**Finding the strain along [001] under uniaxial stress that gives LaB6 (Pm-3m) the right transverse strain**

This search looks for the strain along [001] under uniaxial stress that brings the transverse strain of LaB6 (Pm-3m) to 0.083 %, to within 0.007 %, using PBEsol+D3(BJ) in GPAW. Because runs can only be performed at -1.5, -0.75, +0.75 and +1.5 %, the question comes down to choosing among these settings.

The search begins at −0.75 %, where the result is 0.039 %.

So far the result is too low. Physics offers a guide here: a crystal that is stretched in one direction usually shrinks across it. Following that hint, the next run uses −1.5 % and yields 0.083 %.

The result sits close enough to the target to count as a hit, and the search finishes after two runs.